Finding a crystal with a set density among crystals of space group P2/m that contain sulfur

My aim is a crystal among 11 crystals of space group P2/m that contain sulfur with a density of 3.88 g/cm³, give or take 0.10 g/cm³. I run rev-vdW-DF2 calculations in CP2K 2026.2 for one candidate after another.

Here is the mean atomic mass of every candidate, known in advance.

```
candidate  mean atomic mass (u)
PtSnSe2S2                  89.3
HfPtS4                     83.6
ZrTaS4                     66.7
TiSnS4                     49.1
WSnS4                      71.8
TiPtS4                     61.9
PtReS4                     84.9
SiSnSe2S2                  61.5
ZrPtS4                     69.1
ZrSnS4                     56.4
HfPdS4                     68.9
```

Earlier results for crystals of space group P2/m that contain sulfur indicate that the density tends to be higher when the mean atomic mass is higher, so I chose candidates with this in mind.

1. The first candidate is SiSnSe2S2, with a density of 4.43 g/cm³.
2. Since the result is too high, I moved to ZrSnS4, whose mean atomic mass is lower at 56.4 u. The result is 4.09 g/cm³.
3. Drawing a straight line through the two latest results suggests a mean atomic mass of roughly 53.2 u. The closest remaining crystal is TiSnS4, at 49.1 u, which yields 3.86 g/cm³.

With this result, I have found the crystal I was looking for, after three runs.